Finding a crystal with a given maximum zone-centre phonon frequency without LO shift among crystals that contain osmium

Among 16 crystals that contain osmium, we look for a maximum zone-centre phonon frequency without LO shift of 267.63 cm⁻¹ within 30.00 cm⁻¹. Candidates are run one after another with PET-OMat-S in UPET.

Known values of mean atomic mass for all candidates:

| candidate | structure | mean atomic mass (u) |
|---|---|---|
| Pt2Os | Immm | 193.5 |
| Al3GaOs2 | C2 | 88.5 |
| FeOs2Sn | Heusler | 138.8 |
| LaOs3Pb2 | P6/mmm | 187.3 |
| Y4MgScOs2 | R-3m | 100.7 |
| K2OsMoO6 | P4/mmm | 46.0 |
| Sc4AlInOs2 | Pmmm | 87.8 |
| Ta4Fe2IrOs | R-3m | 152.2 |
| HfTiOs2As2 | Amm2 | 126.1 |
| RbOs2S6 | Fd-3m | 73.1 |
| KOs2S6 | Fd-3m | 68.0 |
| CrOsW2O12 | Imm2 | 50.1 |
| Ru3OsAs8 | C2/m | 91.1 |
| Sr2MnOsO6 | P4/mmm | 51.6 |
| MgTiOs2C4 | P4mm | 62.6 |
| CoOs | CsCl type | 124.6 |

Earlier results for crystals that contain osmium show that those with a higher mean atomic mass mostly have a lower maximum zone-centre phonon frequency without LO shift. This guides the choice of candidates. We start with Sr2MnOsO6, which gives 669.12 cm⁻¹. The value lies above the target. Next is CoOs, whose mean atomic mass of 124.6 u is higher, and it gives 196.98 cm⁻¹. Since the result falls short, the next pick has a lower mean atomic mass: Y4MgScOs2 at 100.7 u, yielding 253.03 cm⁻¹. With this result, the crystal that was looked for is found after three runs.